### Finding the biaxial strain in the (0001) plane that gives Ti8C5 (R-3m) a chosen density

Calculations with PET-OMat-S in UPET are used to find out at which biaxial strain in the (0001) plane the density of Ti8C5 (R-3m) equals 4.55 g/cm³, within 0.01 g/cm³. Only the following settings are available for runs: -3.6, -2.4, -1.2 and 0 %.

The first run, at −3.6 %, gives 4.80 g/cm³. Here stretching a crystal usually lowers its density. With the value so far too high, that places the next run at −2.4 %, and the result there is 4.72 g/cm³.

The linear estimate from the last two runs is about +0.1 %. The nearest setting we can use is 0 %, and it yields 4.55 g/cm³. The value falls within the tolerance, so no further runs are needed. In all, the search took three runs.